# Screening crystals of space group P1 for a target formation energy

Using MACE 0.3.16 with MACE-MPA-0, we calculate the formation energy of 12 crystals of space group P1, one at a time, until one reaches -0.49 eV/atom within 0.09 eV/atom.

Earlier calculations provide the following volumes per atom for the candidates.

| candidate | volume per atom (Å³) |
|---|---|
| GaAuGeTe3Se | 30.5 |
| HfSi2GeO8 | 10.2 |
| Li2Al2SiGe3O12 | 10.8 |
| KNa7B4O10 | 12.4 |
| Na3AgGe2S6 | 25.0 |
| GaInSiGeO7 | 11.9 |
| SiGe3Sn4N8 | 16.5 |
| Ni2PdSn4 | 19.3 |
| Na2Ga2SiGe3O12 | 11.7 |
| TaSbO5 | 14.2 |
| CoCu2Ag2Rh3 | 14.3 |
| Zn12Te10SeS | 28.4 |

Since earlier results for crystals of space group P1 mostly pair a larger volume per atom with a higher formation energy, we choose candidates accordingly.

The first candidate is Na2Ga2SiGe3O12, with a formation energy of -2.09 eV/atom.

Since the value falls short, we try Na3AgGe2S6, whose volume per atom is larger at 25.0 Å³. It gives -0.68 eV/atom.

A linear estimate from the last two points suggests a volume per atom near 26.8 Å³. Of those left, Zn12Te10SeS, at 28.4 Å³, comes closest and yields -0.53 eV/atom.

This crystal is the one we were looking for, and the search ends here after three runs.